For Sb2Se3 (single layer), the share of Se replaced by S is sought at which the mean nearest-neighbour distance comes to 2.7321 Å within 0.0030 Å. The runs use PBE in VASP 6.6.1. Calculations are available only at the following settings: 0, 16.7, 66.7, 83.3 and 100 %.

The run at 100 % comes first and gives 2.7233 Å. Because the first setting lay at the limit of the range and the value came out too low, only one side is left to search. The run at 83.3 % gives 2.7309 Å. This is within the tolerance, which ends the search after two runs.